Problem: find the biaxial strain in the (100) plane for which the calculated density of HgSnTeSe (Pm) lies within 0.01 g/cm³ of 7.48 g/cm³. Method: rVV10, in the unnamed code. Only the following settings are available for runs: -1.6, -0.8, 0, +0.8 and +1.6 %.

The first run, at +0.8 %, gives 7.38 g/cm³. At this stage the value is too low. Physics helps with the next step: stretching a crystal usually lowers its density. We therefore choose -0.8 %, which gives 7.48 g/cm³. Since this is within the tolerance, the search is finished after two runs.